## How the volume per atom of MoSi2 (I4/mmm) responds to pressure

This search looks for the pressure that brings the volume per atom of MoSi2 (I4/mmm) to 13.084 Å³. A deviation of up to 0.020 Å³ is accepted. All runs use r2SCAN in VASP 6.6.1. The set of possible settings was limited to 0, 2.5, 5 and 7.5 GPa.

We begin at 0 GPa. The result is 13.378 Å³. The value obtained so far is too high. Since pressure lowers the volume per atom, the search moves to 2.5 GPa. This run gives 13.229 Å³. A straight line through the last two runs reaches the target at about 4.9 GPa. The nearest available setting is 5 GPa. It gives 13.089 Å³. This is close enough to the target value of 13.084 Å³. The search therefore ends.